The share of O replaced by S needed for a target density in Li3AlGa2O6 (C2/m)

For Li3AlGa2O6 (C2/m) we search for the share of O replaced by S that gives a density of 3.193 g/cm³ within 0.040 g/cm³. Each run is a WC calculation in SIESTA. Only 0, 16.7, 50, 83.3 and 100 % are available as settings for a run.

Starting point: 0 %, which gives 4.474 g/cm³.

With the first run at an end of the range and its value too high, there is just one side left to search. Next in line is 50 %, giving 3.495 g/cm³.

Right direction, too small a step. So we continue to 83.3 % and get 3.324 g/cm³.

The last step went the right way but not far enough, so we go further, to 100 %. It gives 3.218 g/cm³.

The result lies within the tolerance, and we stop the search at this point.